Identifying a crystal with a specified electron affinity among films that contain magnesium

The aim was to find which of 9 films that contain magnesium has an electron affinity of 4.20 eV, within 0.07 eV. Candidates were calculated one after another using PBE in GPAW 26.7.0. Before these calculations, the structures were relaxed with PBEsol, which is a different method. The following table reports, for each candidate, the band gap obtained in earlier calculations.

| candidate | crystal structure | film | band gap (eV) |
|---|---|---|---|
| Mg2ZnSnO4(110) | – | 8 Å, Sn at the surface | 1.91 |
| MgSiN2(010) | Pna2_1 | 16.2 Å | 3.09 |
| Mg5Si5Sb2As8(11-20) | – | 10 Å, Sb at the surface | 0.32 |
| MgGeO3(001) | C2/c | 5.1 Å | 2.86 |
| MgHg2SeS2(11-20) | P3m1 | 6.3 Å | 1.41 |
| MgCdSnO4(010) | – | 10 Å, Mg at the surface | 1.37 |
| Mg2SnO4(010) | Pbam | 14.7 Å | 2.96 |
| MgO(110) | rock salt | 7.4 Å | 1.96 |
| MgZnO2(11-20) | P3m1 | 6.5 Å | 2.27 |

Among films that contain magnesium, a larger band gap mostly goes with a smaller electron affinity, according to earlier results. We use this to guide the search.

For the first candidate, MgCdSnO4(010), the electron affinity came out as 5.29 eV.

The last result exceeded the target. We therefore moved to a larger band gap and calculated MgZnO2(11-20) (2.27 eV), obtaining 3.50 eV.

Drawing a straight line through the last two results gives a band gap of about 1.92 eV for the target. We chose Mg2ZnSnO4(110), at 1.91 eV, and obtained 2.57 eV.

For Mg2ZnSnO4(110), the result went in the wrong direction. The band gap alone therefore does not settle the outcome. Since the value was below the target, we chose a crystal with a smaller band gap. The choice was MgHg2SeS2(11-20), at 1.41 eV, which gave 4.19 eV.

It is therefore the crystal that was looked for. The search required four runs.